Using PBE in VASP, I searched for the biaxial strain in the (100) plane at which ScNbPb2O6 (Amm2) has an in-plane stress of -3.19 GPa, with a tolerance of 0.30 GPa. The calculations were limited to the settings -2, -1, +1 and +2 %. Any answer therefore refers to one of these values rather than to a point in between.

The first run, at +2 %, gives 2.15 GPa.

It is known that more stretching needs more tensile stress. As the result up to this point was too high, this pointed towards +1 %, which gave 1.20 GPa.

This is closer but still short of the target, so I moved further in the same direction to -2 %, which gives -3.25 GPa.

This is within the tolerance, so the search ended here.